Here we search for the biaxial strain in the (001) plane that brings the volume per atom of GaBP2 (P-4m2) to 16.1 Å³, to within 0.1 Å³. Each trial is a calculation with PBEsol in Quantum ESPRESSO 7.5. Only 0, +1, +2 and +3 % are available as settings for the runs, and any answer must be chosen from among them.

At 0 %, the starting point of the search, the result is 15.5 Å³.

With a value that is too low, we can use what physics tells us to pick the next setting. In this case stretching a crystal usually gives it more volume, which points toward +1 %, and that setting gives 15.7 Å³.

A straight line through the last two runs reaches the target at about +3.0 %. The nearest setting available is +3 %, and it gives 16.1 Å³.

That result is close enough to the target, 16.1 Å³, and the search ends after three runs.